### ZnCdSe2 (P3m1): minimum direct gap against pressure

Search for the pressure that brings the minimum direct gap of ZnCdSe2 (P3m1) to 0.91 eV, within 0.01 eV, using PBE calculations in FLEUR MaX-R8.1. Before these runs the structures were relaxed with a different method, PBEsol. Only 0, 2, 4 and 6 GPa can be run, and nothing else is available.

The first calculation, at 0 GPa, comes out at 0.78 eV. A value below the target at the end of the range leaves only one direction open. The run with 4 GPa comes next and gives 0.91 eV. Inside the tolerance, so search finished. Total: two runs.